### Tuning the volume per atom of Cd6TeS5 (P3m1) through the biaxial strain in the (0001) plane

To find where the volume per atom of Cd6TeS5 (P3m1) equals 25.56 Å³ within 0.03 Å³, we vary the biaxial strain in the (0001) plane and calculate each setting with PBEsol in VASP. We compute this quantity only at -2.25, -1.5, -0.75 and 0 %.

A first calculation at 0 % gives 26.22 Å³. The value so far is too high. Since stretching a crystal usually gives it more volume, the next run uses −0.75 %, which gives 26.00 Å³. Drawing a straight line through the two latest results places the target at about −2.25 %. At the nearest setting, −2.25 %, we find 25.56 Å³. With 25.56 Å³ at −2.25 %, the result matches the target of 25.56 Å³, and the search takes three runs.

The runs appear below in the sequence in which we performed them.

```
strain (%)  volume per atom (Å³)
0                          26.22
−0.75                      26.00
−2.25                      25.56
```